# Finding the pressure at which LaC2 (I4/mmm) reaches the wanted density

Goal: the pressure at which the density of LaC2 (I4/mmm) reaches 5.27 g/cm³, within 0.02 g/cm³. Calculations with PBE in VASP 6.6.1 answer this. At present, runs can be done only at 0, 2, 4, 6 and 8 GPa.

Starting at 4 GPa gives 5.50 g/cm³. The value so far is too high. Since pressure raises the density, the next run used 0 GPa, which gave 5.28 g/cm³. The result meets the target of 5.27 g/cm³ within tolerance, and the search is complete.